The question for TaVO5 (I4mm) is at which pressure its mean nearest-neighbour distance reaches 1.79 Å, within 0.01 Å. We are answering it with rev-vdW-DF2 calculations in CP2K. For now, the set of settings we can run is limited to 0, 4, 8 and 12 GPa.

At 0 GPa, the starting point, the result is 1.81 Å. So far the result is too high. Since pressure usually brings the atoms closer together, we moved to 8 GPa next, and that gave 1.77 Å. The linear estimate from the two most recent runs is about 4.0 GPa, so we went to the nearest available setting, 4 GPa. That gives 1.79 Å. That is within the tolerance, so the search ends here after three runs.